Setting the maximum zone-centre phonon frequency without LO shift of LaAs (rock salt) by varying the pressure

The maximum zone-centre phonon frequency without LO shift of LaAs (rock salt) depends on the pressure. Runs with PBEsol in GPAW 26.7.0 are used to find where it comes to 134.3 cm⁻¹, within 0.8 cm⁻¹. Runs can only be done at 0, 1, 2, 3 and 4 GPa. Nothing in between is available.

At 0 GPa, the first calculation yields 129.9 cm⁻¹.

Run 1 was at an end of the available range. The value was too low. The search continues on the one remaining side. Setting 1 GPa gives 133.9 cm⁻¹.

The target of 134.3 cm⁻¹ is met within the tolerance, and the search finishes after two runs.